In this example, runs with PW91 in Quantum ESPRESSO 7.5 are made at different settings of pressure until the mean nearest-neighbour distance of AlTl3 (P-6m2) lies within 0.002 Å of 3.205 Å. For this question, the available settings are 0, 0.5, 1 and 2 GPa only.

We begin at 0 GPa, which yields 3.217 Å. So far the value is too high. It is known that pressure usually brings the atoms closer together. The search therefore moves to 0.5 GPa, with the result 3.204 Å. The result lies within the tolerance of the target value, and the search stops after two runs. By interpolation, 3.205 Å itself corresponds to about 0.462 GPa.